The task was to find, among 12 crystals of two elements, one whose minimum optical phonon frequency was 142 cm⁻¹ within 8 cm⁻¹. Candidates were calculated one at a time with PBE in CP2K.

The table below lists the volume per atom of each candidate from earlier calculations.

| candidate | structure | volume per atom (Å³) |
|---|---|---|
| ScN | P6_3/mmc | 13.5 |
| Ge7C | P-43m | 20.8 |
| WP | WC type | 14.6 |
| NbMo2 | Fmmm | 16.4 |
| TaIr3 | Cu3Au type | 15.0 |
| Ba2Si3 | Imm2 | 30.7 |
| PtSb | NiAs type | 21.8 |
| RuTe2 | Pa-3 | 23.1 |
| TaW | Cmmm | 16.9 |
| SnSe2 | I-42d | 34.5 |
| HgS | wurtzite | 27.2 |
| Ge7Pb | P3m1 | 26.3 |

For crystals of two elements, a larger volume per atom had mostly come with a lower minimum optical phonon frequency in earlier results, so the search followed that trend.

1. The minimum optical phonon frequency of PtSb, the first candidate, was 56 cm⁻¹.
2. This was too low, so the next candidate had a smaller volume per atom: NbMo2, at 16.4 Å³. It gave 144 cm⁻¹.

With this result the crystal was identified, and the search was complete.